# Al4As3P (Amm2): finding the share of As replaced by C that gives the wanted lattice parameter a

Aim: find the share of As replaced by C at which Al4As3P (Amm2) has a lattice parameter a of 3.89 Å, within 0.01 Å. The runs use GFN1-xTB in tblite 0.8.0. Runs can only be done at 0, 5.56, 8.33 and 16.67 %. Nothing in between is available.

The first run, at 16.67 %, gives 3.86 Å. As the opening run used the end-most setting and the result was too low, the search can only go one way from here. 8.33 % gave 3.89 Å. Inside the tolerance, so no further runs are needed. Two runs in all.